**HfSeS (P3m1): adjusting number of layers to reach a prescribed minimum direct gap**

The question addressed is which number of layers brings the minimum direct gap of HfSeS (P3m1) to 1.57 eV, within 0.01 eV. Answers are obtained from PBE calculations carried out in Quantum ESPRESSO. Prior to these calculations, all structures were relaxed with PBE+D3(BJ). Calculations are available only at the following settings: 1, 2, 3 and 4 layers.

The search begins at 4 layers, where the result is 1.55 eV. The initial calculation was made at an extreme setting and produced a value below the target. This leaves only settings on one side, and the search proceeds to 2 layers, for which the result is 1.64 eV.

Between 2 layers and 4 layers the target must be crossed. The next calculation is accordingly placed at 3 layers and gives 1.57 eV. With this result inside the tolerance, the search is complete after three runs.

The following table summarises all runs in the sequence in which they were performed.

\begin{tabular}{lr}
\hline
layers & minimum direct gap (eV) \\
\hline
4 & 1.55 \\
2 & 1.64 \\
3 & 1.57 \\
\hline
\end{tabular}